Target for NbN (NiAs type): a Fermi velocity of 4.545 ×10⁵ m/s, within 0.020 ×10⁵ m/s. I vary the biaxial strain in the (0001) plane and calculate each setting with PBEsol in the unnamed plane-wave code. Runs are possible at -2, -1, 0, +1 and +2 % only, so I have to work with those points.

Starting point: +2 %, giving 4.882 ×10⁵ m/s. With the first run at an end of the range and its value too high, only settings on one side remain. I tried +1 % and got 4.834 ×10⁵ m/s. The value moved toward the target without reaching it, so I continue to -1 % and get 4.658 ×10⁵ m/s. From a straight line through the last two runs the target should lie at about -2.3 %. At -2 %, the closest I can use, I get 4.555 ×10⁵ m/s. The run at -2 % gives 4.555 ×10⁵ m/s, which meets the target. I stop here after four runs.

The table below gives every run in the order it was made.

```
strain (%)  mean Fermi velocity (×10⁵ m/s)
2                                    4.882
1                                    4.834
-1                                   4.658
-2                                   4.555
```